### Finding the biaxial strain in the (001) plane that sets the density of Ti2SiGeO8 (Immm)

The density of Ti2SiGeO8 (Immm) should come to 4.633 g/cm³, give or take 0.008 g/cm³. We vary the biaxial strain in the (001) plane and compute the density with PET-MAD-S 1.6 in UPET. We can only run the calculations at 0, +0.5, +1 and +1.5 %.

At 0 %, the first run gives 4.740 g/cm³. So far the result is too high. We know that stretching a crystal usually lowers its density. This points to +0.5 %, which gives 4.698 g/cm³.

A linear estimate from the last two runs points to about +1.27 %. We run the nearest setting, +1.5 %, and get 4.615 g/cm³. The target lies between the results at +0.5 % and +1.5 %. So we try +1 %, between them. It gives 4.656 g/cm³. The search ends without a match. The target of 4.633 g/cm³ falls between the results for +1 % and +1.5 %, but both miss the tolerance. +1.5 % comes closest, at 4.615 g/cm³. Linear interpolation gives about +1.28 % for the target.